# Finding the biaxial strain in the (001) plane that gives AlCo2CuO4 (C2/m) a target strain normal to the plane

Target: a strain normal to the plane of 2.0 % ± 0.2 % for AlCo2CuO4 (C2/m). The setting varied is biaxial strain in the (001) plane, and each run is a PET-OMat-S calculation in UPET 0.3.1. The available settings are limited to -2, -1, +1 and +2 %.

The search begins at −1 %, which yields 0.9 %.

The current value is too low, and a crystal that is stretched in a plane usually gets thinner across it. The search therefore continued with −2 %, which produced 2.0 %.

As this is close enough to the target of 2.0 %, no further runs were needed.